# Search over thickness of a film with (110) faces for a target electron affinity in CdS (zinc blende)

Goal: find the thickness of a film with (110) faces at which CdS (zinc blende) has an electron affinity of 4.153 eV within 0.030 eV, using PBE calculations in SIESTA 5.4.2. Runs are possible only at 6.3, 10.5, 14.6 and 18.8 Å.

A first calculation at 14.6 Å returns 4.321 eV. That is too high, and one run does not show which way to go, so a second run follows at 6.3 Å. It gives 3.841 eV. Between 6.3 Å and 14.6 Å the target is crossed. A run at 10.5 Å, in between, gives 4.154 eV. The target of 4.153 eV is met within the tolerance, and the search is complete after three runs.

Below, the runs appear in the sequence in which they were carried out.

| thickness (Å) | electron affinity (eV) |
|---|---|
| 14.6 | 4.321 |
| 6.3 | 3.841 |
| 10.5 | 4.154 |